## Finding the biaxial strain in the (0001) plane that sets the mean nearest-neighbour distance of Lu2O3 (P-3m1)

At which biaxial strain in the (0001) plane does the mean nearest-neighbour distance of Lu2O3 (P-3m1) reach 2.2350 Å, within 0.0020 Å? Calculations with PET-OMat-S in UPET 0.3.1 answer this. Only the values -1.5, -0.75, 0, +0.75 and +1.5 % can be sampled in the calculations.

At +0.75 %, the first run gives 2.2258 Å.
The value is too low at this point. We moved to +1.5 %, since stretching a crystal usually moves its atoms apart. The new value is 2.2364 Å.
This meets the target of 2.2350 Å within the tolerance. The search ends.
Interpolation between the runs gives about +1.401 % for a value of exactly 2.2350 Å.